To find a minimum direct gap of 1.84 eV, within 0.07 eV, among 10 crystals of space group I-4 that contain sulfur, we calculate the minimum direct gap of single candidates in turn, with mBJ in VASP 6.6.1. The atomic positions and cell shapes come from an earlier relaxation with r2SCAN.

The following table gives the mean atomic mass of all candidates, known before the search begins.

```
candidate   mean atomic mass (u)
Na2BeSnS4                   37.7
GaAsS4                      45.5
BeAg2SnS4                   59.0
CdAgAuSiS4                  71.7
CdCuAgSiS4                  55.0
AlAsS4                      38.4
ZnCu2GeS4                   49.2
Li2BeSnS4                   33.7
LiCdAgSiS4                  47.9
InAsS4                      53.0
```

A useful guide comes from earlier results for crystals of space group I-4 that contain sulfur. Those with a higher mean atomic mass mostly have a smaller minimum direct gap, so we pick candidates with this in mind.

Our first candidate, GaAsS4, has a minimum direct gap of 2.98 eV.

Since we are above the target, we choose a crystal with a higher mean atomic mass. BeAg2SnS4, at 59.0 u, gives 1.82 eV.

The search is finished, since this crystal comes close enough to 1.84 eV. It took two runs.